The question for W2Mo3N5 (P-6m2) is at which strain along [0001] under uniaxial stress its mean nearest-neighbour distance reaches 2.1877 Å, within 0.0005 Å. I am answering it with PBE calculations in VASP 6.6.1. Runs are possible only at 0, +0.8, +1.6 and +2.4 %, so the answer has to come from these settings.

I started at +0.8 %, which gives 2.1812 Å. The value so far was too low. Since stretching a crystal usually moves its atoms apart, I moved to +1.6 %, on the side this points to, and obtained 2.1849 Å.

Drawing a straight line through the last two results, I estimate the target at roughly +2.21 %. I ran the closest available setting, +2.4 %, and got 2.1875 Å. This meets the target within the tolerance, so I concluded the search after three runs.